**Crystals that contain indium: selection by band gap**

Using PBE0@PBE in GPAW, the band gap is calculated for candidates from a set of 16 crystals that contain indium, one after another, until one reaches 1.32 eV within 0.04 eV. The crystal structures were relaxed beforehand with a different method, PBE+D3(BJ). The mean atomic mass of each candidate is already known and is listed in the table below.

| candidate | mean atomic mass (u) |
|---|---|
| GaInSeS (Cm) | 74 |
| GaIn3Se4 (Pm) | 91 |
| GaIn3Se3S (Pm) | 85 |
| GaIn3Te4 (P3m1) | 116 |
| In4SeS3 (P3m1) | 79 |
| InS (P-6m2) | 73 |
| Ga2In2Se3S (P3m1) | 80 |
| In2PI (R3m) | 97 |
| InSe (P6_3/mmc) | 97 |
| In4TeSe2S (Pm) | 97 |
| In4Se3S (Pm) | 91 |
| InB3P2N2 (Imm2) | 30 |
| GaInSe2 (P3m1) | 86 |
| Ga3InTe4 (P3m1) | 104 |
| InBiSe3 (P2_1/m) | 112 |
| MgIn2Se4 (spinel) | 81 |

For crystals that contain indium, earlier results show a general trend: where the mean atomic mass is higher, the band gap is mostly smaller. This trend guides the choice.

1. Starting with GaInSeS, the search obtains a band gap of 2.09 eV.
2. Because the last result is too high, the search moves to a crystal with a higher mean atomic mass, namely GaIn3Te4 (116 u). The result is 1.25 eV.
3. The last two results, joined by a straight line, indicate a mean atomic mass of about 112 u. The next candidate is therefore InBiSe3, whose mean atomic mass of 112 u is closest, and the calculation gives 1.29 eV.

That result is within the tolerance, so this is the crystal that was sought.